## Finding the biaxial strain in the (001) plane that gives WTe2 (Pmn2_1) the wanted density

For WTe2 (Pmn2_1), I want to know at which biaxial strain in the (001) plane the density equals 9.344 g/cm³ to within 0.020 g/cm³. I run VASP with rev-vdW-DF2 at a series of settings to find out. I have set up calculations at -3.6, -2.4, -1.2 and 0 % only. Settings between these values are not possible.

At -1.2 % I get 9.428 g/cm³. The value so far was too high. Since stretching a crystal usually lowers its density, I moved to 0 %, on the side this points to, and obtained 9.332 g/cm³.

Since this is within the tolerance, no further runs were needed. The runs, interpolated, give about -0.15 % as the setting for exactly 9.344 g/cm³.